For KYS2 (R-3m), the question is which pressure brings the mean nearest-neighbour distance to 2.88 Å within 0.01 Å. Calculations with PBE in GPAW 26.7.0 were used to find out. In practice, runs were possible at the following settings and no others: 0, 1, 2 and 3 GPa.

At 3 GPa, the first calculation gives 2.83 Å. It is known that pressure usually brings the atoms closer together. As the result up to this point was too low, this pointed towards 2 GPa, which gave 2.84 Å. The value moved towards the target without reaching it, so 1 GPa was tried next and gives 2.86 Å. A linear estimate based on the last two runs gives about 0.0 GPa. The nearest available setting is 0 GPa, and there the result is 2.88 Å. As this falls within the tolerance, no further runs were needed.